Finding a crystal with a required effective electron mass among crystals of space group C2/m

This section shows how to search a set of 11 crystals of space group C2/m for an effective electron mass of 0.349 mₑ, within 0.010 mₑ. The effective electron mass of each candidate is calculated in turn with PBEsol in SIESTA. We start from earlier calculations, which provide the band gap of each candidate. The following table summarizes them.

```
candidate    band gap (eV)
LaSc4InN6            0.816
Hf2SiGeO8            1.374
Sc2AlGa2N5           1.200
Ga2In2SiO8           1.542
NaCu3S2              0.357
YSc6InN8             0.299
MgSn2Pb3Te6          0.515
Na5LiF6              6.353
CsRbLi4Br6           4.386
CsRbLi4Cl6           5.330
LaGaAu2O4            0.888
```

To choose among the candidates, we can draw on earlier results for crystals of space group C2/m. In these, crystals with a larger band gap mostly have a larger effective electron mass.

To begin with, we calculate LaGaAu2O4 and find an effective electron mass of 0.311 mₑ. Since the value is too low, the next candidate should have a larger band gap. We take Ga2In2SiO8 (1.542 eV) and find 0.251 mₑ. Against our expectation, Ga2In2SiO8 takes us further from the target. Evidently the band gap does not determine the result on its own. Since the value is too low, the next candidate should have a larger band gap. We take CsRbLi4Br6 (4.386 eV) and find 0.349 mₑ. Since the value lies within the tolerance, this is the crystal we set out to find. In total the search required three runs.